Of 8 crystals that contain aluminium, one is sought whose bulk modulus is 85.2 GPa, within 4.0 GPa. Runs use SevenNet-l3i5+D3(BJ) in SevenNet, one candidate after another. From earlier calculations, the candidates have the following values of formation energy.

```json
[
  {"candidate": "Al2AsP (R3m)", "formation energy (eV/atom)": -0.517},
  {"candidate": "Al2GaInSbAs3 (Cm)", "formation energy (eV/atom)": -0.238},
  {"candidate": "AlIn3O6 (R3)", "formation energy (eV/atom)": -1.970},
  {"candidate": "Al4SbAs3 (P3m1)", "formation energy (eV/atom)": -0.317},
  {"candidate": "AlGa4As4P (Cm)", "formation energy (eV/atom)": -0.361},
  {"candidate": "AlB5As6 (P-6m2)", "formation energy (eV/atom)": 0.606},
  {"candidate": "GaAlN2 (P3m1)", "formation energy (eV/atom)": -1.074},
  {"candidate": "Zn2AlAgS4 (I-42m)", "formation energy (eV/atom)": -0.841}
]
```

For crystals that contain aluminium, earlier results link a higher formation energy with a lower bulk modulus in most cases. That trend steers the choice of candidate.

1. Al2GaInSbAs3 is calculated first and gives 60.0 GPa.
2. That is too low, so next comes a crystal with a lower formation energy: Al2AsP, at −0.517 eV/atom. It gives 87.5 GPa.

That result meets the target of 85.2 GPa, and the search stops after two runs.